Search over strain along [11-20] under uniaxial stress for the band gap of MgTe (wurtzite)

For MgTe (wurtzite), the strain along [11-20] under uniaxial stress giving a band gap of 3.13 eV, within 0.01 eV, was sought. The runs used LAK in VASP. Runs were available for -3, -2, -1 and 0 %, and only for these.

The run at -2 % came first and yielded 3.17 eV. Too high so far. The direction could not be told from one run, so a run at 0 % was added, which gave 3.22 eV. Taking a straight line through the previous two runs, the target lay at about -3.6 %. -3 % was the nearest setting available and gave 3.13 eV. With this the target of 3.13 eV was met within the tolerance, and the search stopped.